Screening crystals that contain bromine by band gap

Target: a band gap of 3.54 eV, within 0.20 eV. The candidates are 13 crystals that contain bromine. We run PBEsol calculations in GPAW 26.7.0, one crystal after another.

The formation energy of every candidate is already known from earlier calculations. Here they are.

| candidate | structure | formation energy (eV/atom) |
|---|---|---|
| Mg2SnPBr3 | P4/mmm | -0.91 |
| Rb2Sn2BrCl5 | Cmmm | -1.42 |
| Cs2Mg2I3Br2Cl | Pm | -1.68 |
| SrHgBr3 | R3c | -1.42 |
| VCuBr2F | P2/m | -0.94 |
| Ca6As2Br3Cl3 | Pmmm | -1.97 |
| Au2IBr | R3m | 0.03 |
| Cs2SeBr6 | Fm-3m | -1.15 |
| Cs6BrCl5 | Cmmm | -1.99 |
| Cs2Sn2BrCl5 | Cmmm | -1.48 |
| Cs2BrF | P4/mmm | -2.14 |
| Cs4Sn3PbBr12 | Im-3m | -1.38 |
| Rb6BrCl5 | Cmmm | -1.94 |

We pick candidates using earlier results for crystals that contain bromine. In that group, a higher formation energy mostly means a smaller band gap.

The first candidate is Rb2Sn2BrCl5. Its band gap comes out as 0.53 eV. Below target. The next choice is Cs2BrF, with a lower formation energy of -2.14 eV/atom. Its result is 4.30 eV. A straight line through the last two results puts the target at a formation energy of about -1.99 eV/atom. Of the remaining candidates, Cs6BrCl5 comes nearest (-1.99 eV/atom). It gives 4.82 eV. The rule of thumb fails for Cs6BrCl5. Its result moved away from the target, so the formation energy is not the whole story. Since the value is too high, we look for a higher formation energy. Cs2Mg2I3Br2Cl has -1.68 eV/atom. It gives 3.55 eV. The result is close enough to the target. So this crystal is the one we wanted.